## Screening crystals of space group P3m1 for a given elastic constant C44

The question is which of 9 crystals of space group P3m1 reaches an elastic constant C44 of 8.29 GPa, with a tolerance of 1.00 GPa. SevenNet-l3i5+D3(BJ) calculations in SevenNet test one candidate at a time. Earlier calculations give the mean nearest-neighbour distance of each candidate, as listed below.

| candidate | mean nearest-neighbour distance (Å) |
|---|---|
| GaAlAs2 | 2.4531 |
| GaAlN2 | 1.9091 |
| GaAlP2 | 2.3550 |
| Sn2I3Br | 3.1181 |
| Mo4SeS7 | 2.4143 |
| Al4SbAs3 | 2.4866 |
| ZrHfSn2Se2S6 | 2.5876 |
| YAlN2 | 1.9780 |
| Al4BiAs3 | 2.5023 |

Earlier results for crystals of space group P3m1 show that those with a larger mean nearest-neighbour distance mostly have a lower elastic constant C44, and this guides the choice.

1. The first calculation, for Al4BiAs3, gives 19.05 GPa.
2. That lies above the target. Choosing a larger mean nearest-neighbour distance leads to ZrHfSn2Se2S6, at 2.5876 Å, which gives 7.67 GPa.

This crystal is the one that was looked for, so the search ends here.